Looking through films with (11-20) faces for a wanted surface energy

Aim: among 9 films with (11-20) faces, find one with a surface energy of 1.1 J/m² (tolerance 0.1 J/m²). Each candidate is calculated in turn with PET-OMAD-S, using UPET 0.3.1.

Table of mean nearest-neighbour distances for the candidates, taken from earlier calculations:

| candidate | crystal structure | film | mean nearest-neighbour distance (Å) |
|---|---|---|---|
| Hf2Ti2C3N(11-20) | R-3m | 4.7 Å | 2.1333 |
| AlGaInAs3(11-20) | P3m1 | 4.1 Å | 2.4466 |
| Cs2GeCS(11-20) | P-6m2 | 3.6 Å | 2.7178 |
| InAlN2(11-20) | P3m1 | 5.0 Å | 1.9308 |
| NiRuGe4(11-20) | R-3m | 4.1 Å | 2.3928 |
| ScTaC2(11-20) | R-3m | 9.5 Å | 2.1223 |
| MgS2(11-20) | R-3m | 4.0 Å | 2.2030 |
| Y2ScGaN4(11-20) | R3m | 8.2 Å | 2.1361 |
| ZrTe(11-20) | WC type | 15.2 Å | 2.8686 |

Within films with (11-20) faces, earlier results suggest that a larger mean nearest-neighbour distance mostly means a lower surface energy. Candidates picked with that in mind.

1. The first crystal calculated is Cs2GeCS(11-20), giving 0.1 J/m².
2. That is below the target. Moved to a smaller mean nearest-neighbour distance with AlGaInAs3(11-20), at 2.4466 Å. Result: 0.5 J/m².
3. The last two results, joined by a straight line, meet the target at a mean nearest-neighbour distance of about 2.0398 Å. Of the remaining crystals, ScTaC2(11-20) (2.1223 Å) is closest. It gives 3.3 J/m².
4. Linear estimate from the last two results: target near a mean nearest-neighbour distance of 2.3771 Å. Closest remaining candidate is NiRuGe4(11-20) (2.3928 Å). Result: 1.1 J/m².

This crystal meets the target of 1.1 J/m². Search ended after four runs.